This search covers 10 crystals that contain boron. The goal is a formation energy of 1.26 eV/atom, within 0.05 eV/atom. Candidates are calculated one at a time with PBE in CP2K 2026.2.

For each candidate, the mean nearest-neighbour distance is already known from previous calculations. The table collects them.

| candidate | structure | mean nearest-neighbour distance (Å) |
|---|---|---|
| Sc4In2BN7 | Imm2 | 2.09 |
| InB2N3 | P3m1 | 1.64 |
| Li2ZrAlBO6 | R3m | 1.74 |
| AlGaB2As4 | Pmm2 | 2.29 |
| BSbP2 | P-4m2 | 2.22 |
| W4BTe | I-4m2 | 2.33 |
| AlB2N3 | Cm | 1.54 |
| ScInBN3 | P-3m1 | 1.74 |
| B6SbP2N3 | P31m | 1.74 |
| InBSbP | P3m1 | 2.22 |

Among crystals that contain boron, a larger mean nearest-neighbour distance mostly goes with a higher formation energy. This is known from earlier results. It guides the choice of candidates. The first candidate is Li2ZrAlBO6. Its formation energy comes out as -2.46 eV/atom. We are below the target. Next is AlGaB2As4, with a larger mean nearest-neighbour distance of 2.29 Å. Its result is 0.45 eV/atom. The last result is too low. We therefore try W4BTe, whose mean nearest-neighbour distance of 2.33 Å is larger. This gives 1.25 eV/atom. The value agrees with 1.26 eV/atom within the tolerance. So this crystal is the one we wanted.